To find which of 9 crystals that contain gallium reaches an effective hole mass of 0.28 mₑ within 0.01 mₑ, the candidates are calculated in turn with rSCAN in GPAW. The calculations start from structures that were relaxed earlier with r2SCAN+D3(BJ).

The following table gives the band gap of the candidates, as obtained in earlier calculations.

| candidate | band gap (eV) |
|---|---|
| GaInSeS (R3m) | 1.28 |
| GaInTe2 (P-6m2) | 0.61 |
| AlGaIn2Te4 (P3m1) | 0.82 |
| Ga3SbTe4Se2 (Pm) | 0.54 |
| Ga2TeSe (P-6m2) | 0.47 |
| Ga2TeSe (R3m) | 0.88 |
| Ga8Te3Se3S2 (Pm) | 1.06 |
| Ga2TeSe (P6_3mc) | 0.88 |
| GaTe (R3m) | 0.62 |

For crystals that contain gallium, earlier results indicate that the effective hole mass is mostly larger where the band gap is larger. The search uses this to decide which candidate to try. The first calculation is for Ga2TeSe (P-6m2). Its effective hole mass comes out as 0.21 mₑ. Because the value is too low, the search turns to AlGaIn2Te4, which has a larger band gap (0.82 eV). The calculation gives 0.28 mₑ. This crystal is the one that was looked for, so the search ends here.